## The hunt for a set effective hole mass among crystals of four elements

Among 12 crystals of four elements, the aim is one with an effective hole mass of 1.97 mₑ, give or take 0.07 mₑ. The effective hole mass is calculated with rSCAN in GPAW 26.7.0 for one candidate after another. Structural relaxation was done beforehand, with r2SCAN. As a starting point, here is the minimum direct gap of each candidate from earlier calculations.

| candidate | structure | minimum direct gap (eV) |
|---|---|---|
| Zn6TeSe3S2 | Pm | 1.449 |
| AlGaIn2As4 | P-42m | 0.711 |
| AlGa3SbP3 | Pmm2 | 1.086 |
| Al6GaAs6P | Cm | 2.011 |
| TiSiGeO6 | P2 | 4.811 |
| BeAl2P2S | P-6m2 | 1.331 |
| TiMnAlPt | F-43m | 0.616 |
| NbCu3Se2S2 | Cmm2 | 2.059 |
| Zn7HgTe7Se | Pm | 0.982 |
| BeIn2P2S | P-6m2 | 0.771 |
| Li2MoGeO6 | R-3 | 2.785 |
| Sc2BeP2S | P-6m2 | 1.454 |

For crystals of four elements, earlier calculations suggest that the effective hole mass is mostly larger when the minimum direct gap is larger. The choice of candidates follows that trend.

Starting with AlGa3SbP3, the calculation gives 0.22 mₑ. Below the target, then. Next in line is TiSiGeO6, chosen for its larger minimum direct gap of 4.811 eV, and it gives 2.52 mₑ. Too high, then. Next is Li2MoGeO6, whose minimum direct gap of 2.785 eV is smaller, and it yields 1.97 mₑ. That matches the target of 1.97 mₑ, so this crystal is the one sought.